At what strain along [001] under uniaxial stress does the volume per atom of WMo2N3 (C2/m) reach 10.303 Å³, within 0.010 Å³? Calculations with SevenNet-0 in SevenNet answer this. The settings that can be computed are -2.4, -1.2, 0, +1.2 and +2.4 %.

The search starts at 0 %. The result there is 10.266 Å³. The last result was too low. The choice of the next setting follows from the fact that stretching a crystal usually gives it more volume. That setting is +2.4 %. It yields 10.402 Å³. A linear estimate from the last two runs puts the target near +0.7 %. The run is made at +1.2 %, the closest available setting. The result is 10.331 Å³. Between 0 % and +1.2 % there is no further setting. The target of 10.303 Å³ lies between their two results. Each misses it by more than the tolerance. The closer is +1.2 %, giving 10.331 Å³. A linear estimate places the target near +0.7 %.